We had 9 crystals that contain germanium and wanted one with a band gap of 1.174 eV, give or take 0.050 eV. Each candidate took its own PW91 calculation in GPAW 26.7.0, one after the other. We did not relax the structures in these runs. That had been done beforehand with PBE. For every candidate the mean atomic mass was on hand from the start, listed in the table below.

```
candidate   structure  mean atomic mass (u)
Pt3RuSi3Ge         Pm                105.40
GeSn3O8          Cmmm                 46.40
ZrTiGe2        Pmn2_1                 71.09
Au2Ge2S5        P-3m1                 77.72
Ti3GeO8          Cmmm                 28.69
SiGeSn2O8         I-4                 38.84
SiGe         wurtzite                 50.36
BaHfInGe2        Cmmm                115.18
CuAu2Ge3        P-3m1                112.56
```

For crystals that contain germanium, earlier results suggested that when the mean atomic mass was higher, the band gap was mostly smaller. That steered the choice.

Our first calculation was for CuAu2Ge3 and gave a band gap of 0.000 eV.

It was too low, so we went for a crystal with a lower mean atomic mass. That was GeSn3O8, at 46.40 u, and it came out at 0.590 eV.

To bring the value up, the next pick had a lower mean atomic mass. It was Ti3GeO8, whose mean atomic mass was 28.69 u, and the result was 1.479 eV.

We drew a straight line through the last two points, which hit the target at a mean atomic mass of about 34.77 u. The closest remaining candidate was SiGeSn2O8 (38.84 u), and it came out at 1.310 eV.

So this is where the search ended. From the results so far and the rule we followed, the crystal we wanted should have had a mean atomic mass between 38.84 u and 46.40 u, but none of the untried candidates fell in that range. The closest we got was SiGeSn2O8, at 1.310 eV, and that was after four runs.